For ZrHfO4 (P2_1/m), we search for the strain along [100] under uniaxial stress that gives a volume per atom of 11.446 Å³ within 0.009 Å³. The runs use PET-OMat-S in UPET. Calculations are available only at -1, -0.5, 0, +0.5 and +1 %.

Run one uses 0 % and gives 11.400 Å³.

The value so far is too low. Since stretching a crystal usually gives it more volume, the next run uses +0.5 %. It gives 11.446 Å³.

This value is close enough to 11.446 Å³. The search is complete after two runs.